On the pressure required for a given minimum direct gap of BP (zinc blende)

This section seeks the pressure that brings the minimum direct gap of BP (zinc blende) to 3.692 eV within 0.009 eV, using a series of r2SCAN calculations in VASP. The set of settings at which calculations were possible is limited to 0, 5, 10 and 20 GPa.

A first run is made at 0 GPa, giving 3.647 eV. A value that is too low at an extreme setting leaves only one direction open. Accordingly, 5 GPa was examined next, and it gave 3.690 eV. This value meets the target of 3.692 eV within the tolerance, so no further runs are required.